### Selecting from crystals of space group P4/mmm that contain nickel by density

Aim: among 14 crystals of space group P4/mmm that contain nickel, find one with a density of 8.352 g/cm³, within 0.100 g/cm³. Candidates are calculated one by one with SevenNet-0 in SevenNet. Each candidate's mean atomic mass is already available:

\begin{tabular}{lr}
\hline
candidate & mean atomic mass (u) \\
\hline
AlNi6Si & 51 \\
AlNi6Cu & 55 \\
Mn2FeNi & 56 \\
FeNi & 57 \\
Al4Ni3Cu & 43 \\
CoNiSi4 & 38 \\
NiCu & 61 \\
CrNi2Mo & 66 \\
Ni6SiGe & 57 \\
La2AlNiO6 & 46 \\
Al4Ni3Rh & 48 \\
Al5CoNi4 & 43 \\
MnAl2Ni & 42 \\
Y2NiSnO6 & 45 \\
\hline
\end{tabular}

Earlier results for crystals of space group P4/mmm that contain nickel show that a higher mean atomic mass mostly goes with a higher density. This guides the choice of the next candidate.

1. The first candidate, Al5CoNi4, gives 5.960 g/cm³.
2. Since the value is below the target, FeNi follows, with its higher mean atomic mass of 57 u. It gives 8.416 g/cm³.

That matches the target within tolerance. The search ends with this crystal.